This part looks for a crystal among 9 crystals of four elements whose elastic constant C11 is 66.30 GPa, with a tolerance of 10.00 GPa. Candidates are calculated one after the other with SevenNet-0, using SevenNet 0.13.0. The table below lists the volume per atom of each candidate, taken from earlier calculations.

| candidate | volume per atom (Å³) |
|---|---|
| GaB4AsP4 (R3m) | 13.636 |
| Ba2Sn3PbO9 (P4/mmm) | 14.478 |
| SrCaV2O6 (P4/mmm) | 11.681 |
| Cd3HgSe2S2 (P3m1) | 28.337 |
| MgZn2GeO4 (P-42m) | 13.485 |
| TaCo3Rh3W (P-4m2) | 13.455 |
| HfNbSi2O8 (I-4) | 9.848 |
| Si3GeSnC3 (R3m) | 14.088 |
| Zr2HfCN2 (P-3m1) | 12.390 |

Earlier results for crystals of four elements show that those with a larger volume per atom mostly have a lower value of the elastic constant C11. This was used to guide the choice of candidates.

The first calculation is for Si3GeSnC3 and gives 216.48 GPa.

The result lies above the target, so Cd3HgSe2S2 is tried next, as its volume per atom is larger (28.337 Å³). It gives 66.23 GPa.

Cd3HgSe2S2 reaches the target, with a value of 66.23 GPa. In total, two runs were needed.